The question addressed here is at which share of As replaced by Sb the band gap of As2O3 (P2_1/c) reaches 2.525 eV, within 0.060 eV, and calculations with GPAW 26.7.0 at the PBEsol+D3(BJ) level are used to answer it. Structural relaxation preceded the calculations and was performed with PBE+D3(BJ). Only the settings 0, 50, 75 and 100 % are accessible to the calculations, which restricts the comparison to these points.

The opening run is made at 75 % and returns 2.872 eV. The result exceeds the target, but one run alone does not reveal which way to move, so a further calculation at 0 % follows and gives 3.662 eV.

Reversing direction after a step the wrong way, the search continues at 100 % and obtains 2.487 eV. This value is within the tolerance of the target, so no further runs were needed, and the search was complete after three runs.